The question addressed here was at which strain along [001] under uniaxial stress the volume per atom of BiClO (P4/nmm) would equal 18.981 Å³ to within 0.030 Å³. It was answered with r2SCAN+D4 calculations in VASP 6.6.1. The grid of settings comprised -2, -1, 0, +1 and +2 % only.

The initial setting was 0 %, giving 18.706 Å³. The value obtained so far was too low. Since stretching a crystal usually gives it more volume, the next run used +1 %, which gave 18.833 Å³.

The straight line through the previous two runs crossed the target at about +2.2 %. At +2 %, the setting nearest to this, the value was 18.964 Å³. This agreed with the target of 18.981 Å³ within the tolerance, and no more runs were needed after three runs.